The ionisation energy we want: a search through sheets that contain selenium

Which of 9 sheets that contain selenium has an ionisation energy of 5.042 eV, to within 0.030 eV? I answer it with PBEsol+D3 in SIESTA, one candidate after another. I relaxed the crystal structures beforehand with PBE+D3(BJ), a different method from the one behind these values.

The band gap of each candidate is known from earlier calculations and appears in the table below.

| candidate | form | band gap (eV) |
|---|---|---|
| BiSbTeSe2 | 2 layers | 0.693 |
| Sn3Se2S4 | single layer | 1.223 |
| GaSe | 4 layers | 1.151 |
| Bi2Sb2Te3Se3 | 2 layers | 0.372 |
| In2SeS | 2 layers | 1.247 |
| BiSb3Te4Se2 | 2 layers | 0.424 |
| MgIn2Se4 | single layer | 0.791 |
| As2Se3 | single layer | 0.784 |
| BiSb5Te6Se3 | 2 layers | 0.419 |

For sheets that contain selenium, earlier results show the band gap and the ionisation energy mostly rising together. I use this to pick the next candidate.

Sn3Se2S4 goes first, at 6.442 eV.

Since the result lies above the target, I pick Bi2Sb2Te3Se3, whose band gap is smaller at 0.372 eV. It gives 5.057 eV.

This meets the target 5.042 eV within the tolerance, and the search ends with this crystal.